Goal: find the biaxial strain in the (001) plane at which the strain normal to the plane of HfO2 (rutile) reaches 1.4 %, within 0.2 %. Calculations with PBE in VASP are used to answer this. Runs can be done at -3, -1.5, +1.5 and +3 % only.

At +3 %, the first calculation returns −1.6 %.

Result too low at this point. It is known that a crystal that is stretched in a plane usually gets thinner across it. Following that, −1.5 % was tried and gave 1.0 %.

Still short of the target, though the direction was right. Next is −3 %, with 2.1 %.

Outcome: nothing within tolerance. Results for the neighbouring settings −3 % and −1.5 % lie on either side of 1.4 %. −1.5 % comes closest with 1.0 %, and a straight line between the two reaches the target at about −2.0 %.